### Searching crystals that contain sulfur for a given minimum direct gap

This search looks for a crystal with a minimum direct gap of 1.7 eV, within 0.1 eV, among 14 crystals that contain sulfur. The minimum direct gap is calculated with HSE06@PBE in GPAW, one candidate at a time. Before these calculations, the structures had been relaxed with r2SCAN. The following table lists the mean atomic mass of the candidates, which is already known.

\begin{tabular}{lr}
\hline
candidate & mean atomic mass (u) \\
\hline
HfSnS3O (Cm) & 68 \\
CdHgS2 (Pca2\_1) & 94 \\
Mg3Hg3SeS5 (P3m1) & 76 \\
Cd2SeS (Pmn2\_1) & 84 \\
Zn4SeS3 (Pm) & 55 \\
ZnAlInTe2S2 (C2) & 75 \\
Mg2Zn2Se3S (Pm) & 56 \\
Na2TaNbS6 (R3) & 51 \\
RbPt2S3 (R-3m) & 95 \\
KCSN (Pbcm) & 24 \\
CsLiS (P6\_3/mmc) & 57 \\
Mg2Cd4Se3S3 (P3m1) & 69 \\
Zn6TeSe3S2 (P3m1) & 68 \\
Zn2CdHg3Se3S3 (P31m) & 98 \\
\hline
\end{tabular}

Among crystals that contain sulfur, a higher mean atomic mass mostly goes with a smaller minimum direct gap. The search uses this to choose the next candidate.

The search starts with Mg2Zn2Se3S. The result is 2.8 eV.

The target is lower than this result. The next choice is ZnAlInTe2S2, whose mean atomic mass is higher, at 75 u. It gives 1.7 eV.

Its result matches the target of 1.7 eV within the tolerance. This crystal is the one sought.